For Ga2CuPSe2 (I-4m2), the share of Se replaced by S that gives a bulk modulus of 83 GPa, within 1 GPa, is sought with r2SCAN calculations in the unnamed code. Available settings for runs: 0, 25, 50, 75 and 100 %, and none in between.

The search starts at 25 % and gets 78 GPa. That is too low, and one run does not show which way to go. A second run at 50 % gives 80 GPa. The step helped but fell short. A run further on, at 100 %, yields 86 GPa. The last two runs, joined by a straight line, point to about 75 %. 75 % is the closest available and gives 83 GPa. That is close enough to 83 GPa, within tolerance, so no further run is made.